### Reaching a target volume per atom in VAlAs2I2 (Cm) by varying the strain along [010] under uniaxial stress

At which strain along [010] under uniaxial stress does the volume per atom of VAlAs2I2 (Cm) come to 24.892 Å³, within 0.060 Å³? This is determined here by calculations with PBE+D3(BJ), carried out in VASP 6.6.1. Only the settings -4.5, -3, -1.5 and 0 % were available for the runs.

We start at 0 %, where the calculation yields 26.002 Å³. At this point the result is too high. It is known that stretching a crystal usually gives it more volume. This points the search toward -3 %, where the value is 25.307 Å³. A linear estimate from the last two results places the target near -4.8 %, so the next run is at -4.5 %, the closest available setting. It yields 24.868 Å³. The result lies within the tolerance, and the search is complete after three runs.